This memo reports a search for the share of Mg replaced by Cd at which Mg4SiSnO8 (F-43m) has a formation energy of −1.667 eV/atom, to within 0.050 eV/atom. All runs use r2SCAN in the unnamed plane-wave code. Runs are available only at 0, 25, 50, 75 and 100 %.

First, at 50 %: −2.154 eV/atom. That is too low, and one run does not show which way to go. A second run at 25 % gives −2.420 eV/atom.

On a linear estimate the target lies at about 96 %. Running at the nearest available setting, 100 %, yields −1.676 eV/atom. Since this is within tolerance, the search ends after three runs.